# Choosing biaxial strain in the (001) plane to set the static permittivity of Sr2MgWO6 (I4/m)

At which biaxial strain in the (001) plane does the static permittivity of Sr2MgWO6 (I4/m) reach 20.60, within 0.10? I answer this with PBE calculations in VASP. I can run calculations only at the following settings: -3, -2, -1 and 0 %.

I start at 0 % and obtain 23.26.

My first run used the setting at one end of the range, and its result came out too high. That leaves only settings on one side, so I ran -1 % next, which gives 21.56.

The linear estimate from the last two runs is about -1.6 %. I run the closest setting, -2 %, and get 20.67.

This result lies within the tolerance of the target, and I stop after three runs.